Tuning the band gap of LiBr (wurtzite) through the thickness of a film with (10-10) faces

Using LDA in PySCF 2.15.1, we search for the thickness of a film with (10-10) faces at which the band gap of LiBr (wurtzite) equals 4.845 eV to within 0.030 eV. The starting point for these calculations was a set of structures already relaxed with PBEsol. The only settings at which we can run the calculation are 3.6, 7.2, 10.7 and 14.3 Å.

The search opens with a run at 14.3 Å, which gives 4.631 eV.

The first run was made at one end of the range of settings, and its value came out too low. Only settings on one side of it are left to try, so we turn next to 7.2 Å, which gives 4.836 eV. That falls within the tolerance, so no further runs are needed, and the search is complete after two runs.